## The thickness of a film with (10-10) faces that brings MgTe (wurtzite) to a chosen electron affinity

The goal is to find the thickness of a film with (10-10) faces at which the electron affinity of MgTe (wurtzite) comes to 3.10 eV, give or take 0.01 eV. The tool for this is r2SCAN+D3(BJ), run in VASP 6.6.1. Before these calculations, the structures had already been relaxed with PBE. The calculations could be run only at 4, 8, 12 and 16 Å.

At 4 Å, the first calculation yields 2.64 eV. The first result, from an end of the range, was too low. All remaining settings lie on one side of it. The next choice is 8 Å. That run returns 3.08 eV. The value moved toward the target but did not reach it. The next run, at 12 Å, goes further. It gives 3.10 eV. That counts as a match for 3.10 eV. The search stops after three runs.

The runs are gathered in the table that follows. Their order matches the order in which they were made.

\begin{tabular}{lr}
\hline
thickness (Å) & electron affinity (eV) \\
\hline
4 & 2.64 \\
8 & 3.08 \\
12 & 3.10 \\
\hline
\end{tabular}